The task is to find, among 16 crystals that contain cadmium, a crystal whose effective hole mass is 0.63 mₑ, to within 0.04 mₑ. Each candidate is calculated in turn with PBEsol in Quantum ESPRESSO.

Earlier calculations already give the band gap of each candidate, as listed in the table below.

```
candidate           band gap (eV)
CdPbTeSe (P3m1)             0.464
Zn6Cd2SeS7 (Cm)             1.392
CdPbSe2 (P6_3mc)            0.971
AlCdSbSe (R3m)              0.400
CdF2 (P6_222)               3.695
MgCd2Te2Se (Cm)             0.969
Zn5CdSe2S4 (Cm)             1.327
MgCdH3F (Amm2)              1.575
ZnCd2Hg2S5 (Imm2)           0.365
CdPbSe2 (P-4m2)             0.662
MnCd2S3 (Imm2)              0.407
MgZnCd2O4 (Amm2)            0.352
TiCd2SnO6 (R3)              2.153
MgZn3Cd3Se7 (R3m)           0.751
Mg3Zn2CdSe6 (P3m1)          1.206
ZnCd2Te3 (I-4m2)            0.739
```

Earlier results for crystals that contain cadmium show that those with a larger band gap mostly have a larger effective hole mass, and this guides the choice of candidates. The search starts with CdF2, which gives 1.91 mₑ. This is above the target. A smaller band gap should help. Zn6Cd2SeS7 has a band gap of 1.392 eV, and its result is 0.43 mₑ. Joining the last two results with a straight line points to a band gap near 1.703 eV. The closest remaining candidate is MgCdH3F, at 1.575 eV, which yields 0.62 mₑ. With this result the search ends: this crystal is the one that was looked for.